Finding the biaxial strain in the (001) plane at which Si2GeN4 (Pm) reaches a target minimum direct gap

Calculations at the PBE level in SIESTA were used to locate the biaxial strain in the (001) plane at which Si2GeN4 (Pm) attains a minimum direct gap of 4.03 eV, to within 0.02 eV. Prior to these calculations, all structures were relaxed with PBEsol. Runs can be carried out only at -1.5, 0, +1.5 and +3 %, with no intermediate settings.

The search starts at 0 % with a result of 3.96 eV. The result lies below the target. Because the direction of change is not yet known, a second run at -1.5 % was performed, which gives 4.04 eV. Since this is within the tolerance, the search is complete after two runs.